At what share of Nb replaced by Mo does the lattice parameter a of Ta2Nb3WC3N3 (P31m) come to 5.15 Å within 0.01 Å? I determined this with rev-vdW-DF2 calculations in CP2K 2026.2. The available runs cover 0, 33.3, 66.7 and 100 % and nothing in between.

The first run, at 100 %, gives 5.08 Å. My first run used a setting at one end of the available range, and the value came out too low. That left only the settings on one side. I ran 66.7 % next, and it gave 5.11 Å. A linear estimate gives about 22 %. The nearest available setting is 33.3 %, and there the value is 5.15 Å. This lies close enough to the target of 5.15 Å, and I stopped after three runs.